Here the target is an ionisation energy of 6.994 eV, within 0.100 eV. There are 11 films that contain calcium to choose from. We work through them one at a time with r2SCAN in the unnamed plane-wave code.

Each candidate's band gap is already known from earlier work. Here they are.

```
candidate            crystal structure                    film  band gap (eV)
Sr3Ca2PbCl12(11-20)                  –  8 Å, Ca at the surface            4.5
CaSnO3(10-11)                      R-3                  18.2 Å            2.8
SrCa2F6(10-10)                   P-3m1                  10.2 Å            6.6
CaPbH4(100)                     Pmn2_1                   5.4 Å            1.7
CaBr2(001)                      rutile                   6.6 Å            4.8
Ca2BrCl3(11-20)                  P-6m2                   4.7 Å            5.4
SrCaTe2(110)                    P4/mmm                   9.7 Å            2.3
CaLi2SiO4(100)                   I-42m                   5.0 Å            4.0
Ca3Cl2F4(111)                        –  9 Å, Cl at the surface            6.2
Ca2SnO4(100)                      Pbam                   5.7 Å            2.0
CsCaBr3(10-10)                P6_3/mmc                  13.4 Å            4.9
```

For films that contain calcium, earlier results link band gap and ionisation energy. Where the band gap is larger, the ionisation energy is mostly higher too. That steers the search. The first candidate is CaBr2(001). Its ionisation energy comes out at 6.484 eV. A larger band gap should bring the value up. So we try Ca2BrCl3(11-20), at 5.4 eV. The result is 7.020 eV. That matches 6.994 eV. The search ends after two runs.